At which pressure does the volume per atom of OsB2 (Pmmn) come to 8.79 Å³, within 0.02 Å³? This is answered by r2SCAN calculations carried out in GPAW. The settings available for runs are limited to 0, 4, 8 and 12 GPa.

The calculation at 0 GPa yields 9.10 Å³.

It is known that pressure lowers the volume per atom. With the current value too high, 4 GPa was therefore chosen next, and 8.99 Å³ was obtained.

From a straight line through the last two results, the target is expected at about 11.3 GPa. The run at 12 GPa, the nearest possible, gives 8.79 Å³.

The target of 8.79 Å³ is thus met within the tolerance, and the search is concluded after three runs.